The task is to find the pressure at which ZnPbSeS (P4/mmm) has a mean nearest-neighbour distance of 2.72 Å, to within 0.01 Å. The mean nearest-neighbour distance is calculated with PBEsol in Quantum ESPRESSO. Runs are possible at 0, 2, 4 and 6 GPa and at no other setting.

Starting at 0 GPa, we obtain 2.79 Å. It is known that pressure usually brings the atoms closer together. Since the value so far is too high, this points the search toward 4 GPa, and that setting gives 2.74 Å. A straight line through the last two runs reaches the target at about 5.6 GPa. The nearest available setting is 6 GPa, which gives 2.72 Å. That result is close enough to 2.72 Å, and the search stops after three runs.

Here are all the runs in the sequence in which they were done.

| pressure (GPa) | mean nearest-neighbour distance (Å) |
|---|---|
| 0 | 2.79 |
| 4 | 2.74 |
| 6 | 2.72 |